Goal: a minimum direct gap of 0.70 eV (within 0.01 eV) for LiAg3O2 (Ibam), reached by changing the biaxial strain in the (001) plane. Calculations were done with PBE in SIESTA. Calculations could be set up at -1, 0, +1 and +2 % and at no other settings.

At 0 %, the first calculation gave 0.73 eV.

Because the value was too high and one run gave no direction, we made a second run at -1 %. It came out at 0.77 eV.

A linear estimate from the last two runs gave about +0.8 %. At +1 %, the nearest available setting, the result was 0.70 eV.

With that, the target was met and the search was closed.